Aim: find the pressure at which ScGaCu2O4 (P-3m1) has a band gap of 1.02 eV (tolerance 0.02 eV). Method: PBE, run in GPAW. Possible settings for the runs: 0, 3, 6 and 12 GPa only.

Starting at 0 GPa gives 0.83 eV. A value below the target at the end of the range leaves only one direction open. The run with 3 GPa comes next and gives 0.92 eV.

Drawing a straight line through the last two points puts the target near 6.3 GPa. The closest setting on offer is 6 GPa. Result: 1.01 eV. That meets the target of 1.02 eV within tolerance. No further runs needed.